# Tuning the density of NbWMo2S8 (P-6m2) through the pressure

This study searches for the pressure that brings the density of NbWMo2S8 (P-6m2) to 5.87 g/cm³, to within 0.01 g/cm³, using LDA calculations in the unnamed code. Only the settings 0, 0.5, 1 and 1.5 GPa were available for the runs.

Starting from 0 GPa, the first result is 5.81 g/cm³.

At this point the result is too low. It is known that pressure raises the density. This points the search toward 0.5 GPa, where the value is 5.87 g/cm³. This meets the target of 5.87 g/cm³ within the tolerance, so the search stops after two runs.